This example searches 13 crystals of three elements for a formation energy of -2.281 eV/atom, within 0.100 eV/atom. Using SIESTA with WC, we calculate the candidates one by one.

The table below lists the volume per atom of each candidate, taken from earlier calculations.

| candidate | volume per atom (Å³) |
|---|---|
| W2MoSi6 (C222) | 13.447 |
| TaNbSb4 (P2/c) | 22.647 |
| Nb4N2O (P-6m2) | 12.509 |
| MnInNi2 (Heusler) | 13.300 |
| Cd3TeS2 (I-4m2) | 27.845 |
| ScAlO3 (R-3) | 10.050 |
| TiMoN2 (P6_3/mmc) | 9.720 |
| Sr2BrN (R-3m) | 23.868 |
| GaSn2N (P6_3/mmc) | 19.107 |
| In4CuPd (I422) | 19.813 |
| V2CuSe4 (spinel) | 19.983 |
| ZnSiO3 (C2/m) | 9.503 |
| W2MoSe9 (Cmmm) | 32.129 |

Among crystals of three elements, earlier results show a general pattern: where the volume per atom is larger, the formation energy is mostly higher as well. This helps guide the search. The search starts with TiMoN2, which gives -1.383 eV/atom. This is above the target. A smaller volume per atom should help. ZnSiO3 has a volume per atom of 9.503 Å³, and its result is -2.281 eV/atom. That is close enough to -2.281 eV/atom, and the search ends with this crystal.